**Finding the biaxial strain in the (001) plane that gives CsScCl4 (P4_2/nmc) the density we want**

We want to find the biaxial strain in the (001) plane at which CsScCl4 (P4_2/nmc) has a density of 2.289 g/cm³, give or take 0.008 g/cm³. To get there, we run PBEsol in Quantum ESPRESSO 7.5. The runs are limited to -2, -1, 0, +1 and +2 %, with nothing in between.

Starting at 0 %, we get 2.375 g/cm³.

We know that stretching a crystal usually lowers its density. With the current value too high, the sensible next step is +2 %, and that gives 2.291 g/cm³.

So we're within the tolerance, and that ends the search.